**Adjusting biaxial strain in the (0001) plane to reach a target density in Ta2W3N5 (P-6m2)**

At which biaxial strain in the (0001) plane does the density of Ta2W3N5 (P-6m2) come to 14.91 g/cm³, to within 0.03 g/cm³? This question is addressed through PBE calculations carried out in VASP 6.6.1. The available settings are limited to 0, +0.8, +1.6 and +2.4 %, and calculations at intermediate values are not possible.

The initial run was made at 0 % and produced 15.40 g/cm³. It is established that stretching a crystal usually lowers its density. Given that the value so far is too high, the next setting to examine is +0.8 %, and its result is 15.23 g/cm³. A linear estimate from the last two results places the target at about +2.31 %. The run was made at +2.4 %, the closest setting available, and yielded 14.90 g/cm³. This lies within the tolerance of the target, and the search is concluded after three runs.